**Finding the biaxial strain in the (001) plane that gives CuW (P4/mmm) the volume per atom we want**

We want the biaxial strain in the (001) plane at which the volume per atom of CuW (P4/mmm) reaches 13.85 Å³, within 0.01 Å³, and we find it with PBE calculations in Quantum ESPRESSO 7.5. The settings we can actually compute are -3, -2, -1 and 0 %, and that is the full list.

We start at −3 % and get 13.75 Å³.

Right now we are too low. Here the physics helps: stretching a crystal usually gives it more volume. That points us to −2 %, which gives 13.85 Å³.

We now hit 13.85 Å³ within the tolerance, which finishes the search after two runs.